Goal: find the biaxial strain in the (001) plane at which the band gap of BAs (zinc blende) reaches 0.810 eV, within 0.020 eV. Calculated with PBEsol in Elk 10.4.9. Before these runs, all structures were relaxed with PBE. The available settings are -2.4, -1.6, -0.8 and 0 %. Nothing in between can be run.

At 0 % the value is 1.113 eV.
The value from the first run was too high. That run was already at an end of the available settings. So the search moves to the one side left. Next is −0.8 %, with 1.011 eV.
By a straight line through the last two points, the target lies at about −2.38 %. The run at −2.4 %, the closest setting available, gives 0.804 eV.
0.804 eV at −2.4 %. Close enough to 0.810 eV. Search finished after three runs.